Searching over strain along [110] under uniaxial stress for a target transverse strain in BeTe (zinc blende)

At which strain along [110] under uniaxial stress does the transverse strain of BeTe (zinc blende) come to 0.5 %, within 0.1 %? I answered this with r2SCAN calculations in the unnamed code. Runs can be done at -2.4, -1.2, +1.2 and +2.4 % and at no other setting.

The search began at -1.2 %, with a result of 0.2 %.

The value so far is too low. Since a crystal that is stretched in one direction usually shrinks across it, I moved to -2.4 %, which gave 0.5 %.

Since this lies within the tolerance, no further runs were needed. The search took two runs in total.